Setting the ionisation energy of SnC (wurtzite) by thickness of a hydrogen-capped film with (10-10) faces

I ran PBEsol in GPAW to find the thickness of a hydrogen-capped film with (10-10) faces at which SnC (wurtzite) reaches an ionisation energy of 4.61 eV. The tolerance was 0.01 eV. The settings available to me are 6.1, 9.2, 12.3 and 15.4 Å, and nothing in between.

The first run, at 15.4 Å, gives 4.41 eV. Since the first run already used a setting at the end of the range, there was nowhere to go but back. Its value had been too low. I moved to 12.3 Å. That run gives 4.44 eV.

Still short of the target, though in the right direction. At 6.1 Å the result is 4.61 eV. This one is within the tolerance. The search is finished.